For CsYCdSe3 (Cmcm), the share of Se replaced by Te is sought at which the lattice parameter c comes to 11.425 Å within 0.010 Å. The runs use PBE in VASP. Calculations are available only at the following settings: 0, 16.7, 66.7, 83.3 and 100 %.

Starting at 0 %, the value comes out as 11.207 Å.
A value that is too low at an extreme setting leaves one direction open. The search moves to 66.7 %, which gives 11.459 Å.
Since the results at 0 % and 66.7 % bracket the target, a run at 16.7 % comes next and gives 11.423 Å.
The target of 11.425 Å is thus met within the tolerance, and the search stops here.
Exactly 11.425 Å would follow at about 19.5 %, by interpolation between the runs.